Which of the films that contain tellurium reaches a given ionisation energy

This part of the data set asks which of 12 films that contain tellurium has an ionisation energy of 6.11 eV, within 0.05 eV. The ionisation energy is calculated for one candidate at a time with HSE06 in VASP. Structural relaxation was done beforehand with PBEsol, and the values here were calculated on those structures.

The following table collects the band gap of the candidates, as found in earlier calculations.

| candidate | crystal structure | film | band gap (eV) |
|---|---|---|---|
| CdHgTeSe(11-20) | R3m | 4.5 Å | 2.245 |
| ZnCdTe2(110) | I-42d | 11.1 Å | 2.362 |
| InTe(010) | C2/m | 8.9 Å | 1.052 |
| Sn3Te2Se(10-10) | P-3m1 | 7.6 Å | 0.811 |
| CdPbTe2(11-20) | R-3m | 8.8 Å | 1.125 |
| Ag2Te(001) | P2_1/c | 3.8 Å | 0.484 |
| LiScTe2(11-20) | R3m | 4.6 Å | 2.624 |
| GeSn4Te2S3(010) | R3m | 8.3 Å | 1.234 |
| MgTe(11-20) | – | 9 Å, Te at the surface | 3.515 |
| KNaLi2Te2(110) | Pmma | 7.0 Å | 2.503 |
| ZnCdTeSe(11-20) | R3m | 4.3 Å | 2.968 |
| Ge2TeS(010) | Cm | 6.0 Å | 0.927 |

For films that contain tellurium, the band gap and the ionisation energy have mostly risen together in earlier results. Those with a larger band gap tend to have a higher ionisation energy, and this guides the choice. The search starts with Ag2Te(001), whose ionisation energy turns out to be 3.95 eV. To bring the result up, the search picks a crystal with a larger band gap: MgTe(11-20) (3.515 eV). It gives 6.49 eV. Drawing a straight line through the last two points gives a band gap of roughly 3.062 eV for the target, and the nearest remaining candidate, ZnCdTeSe(11-20) (2.968 eV), yields 6.07 eV. The search stops here, since this crystal is the one that was looked for.